The aim is to find the share of Ge replaced by Zr at which the volume per atom of Si3Ge3N8 (R-3m) reaches 9.4 Å³, within 0.1 Å³. Calculations with PBE in GPAW are used to answer this. Runs can be carried out at 0, 33.3, 66.7 and 100 %, and at no other settings.

At 33.3 %, the initial calculation yields 10.0 Å³. The value is too high. Since one run alone does not indicate the direction, a second calculation follows at 66.7 %, yielding 10.6 Å³.

Since the last step moved away from the target, the search turns to the other side, to 0 %, which gives 9.4 Å³. With this value inside the tolerance, no further runs are needed.

All calculations made in the course of the search appear in the following table, in chronological order.

| share replaced (%) | volume per atom (Å³) |
|---|---|
| 33.3 | 10.0 |
| 66.7 | 10.6 |
| 0 | 9.4 |